Finding a crystal with a chosen Young's modulus among crystals of space group P1

Which of these 9 crystals of space group P1 has a Young's modulus of 74 GPa, within 8 GPa? We calculate the Young's modulus for one candidate at a time, using PET-OMat-S in UPET 0.3.1. Each candidate's mean nearest-neighbour distance is known from earlier calculations, as shown in this table:

\begin{tabular}{lr}
\hline
candidate & mean nearest-neighbour distance (Å) \\
\hline
Zn3CdHg2S6 & 2.41 \\
AlGa5As4P2 & 2.42 \\
MgZnSiGeN4 & 1.86 \\
Mg3Zn2Cd5Se4S6 & 2.49 \\
AlGa4In7As12 & 2.55 \\
Zn2HgTe3 & 2.70 \\
MgZn3Si4N8 & 1.83 \\
Si4Ge6SnPb & 2.46 \\
Al5Ga4In3As12 & 2.50 \\
\hline
\end{tabular}

Here is a helpful pattern from earlier results: among crystals of space group P1, the Young's modulus mostly falls as the mean nearest-neighbour distance rises. So we let the mean nearest-neighbour distance guide our choice.

We begin with Zn2HgTe3, and the result is 46 GPa. The value is below the target. We move to a smaller mean nearest-neighbour distance and pick Al5Ga4In3As12, with 2.50 Å, which gives 86 GPa. If we draw a straight line through the last two results, the target falls at a mean nearest-neighbour distance of about 2.56 Å. The closest remaining candidate is AlGa4In7As12 (2.55 Å), which gives 74 GPa. So this is the crystal we were looking for, and the search stops here after three runs.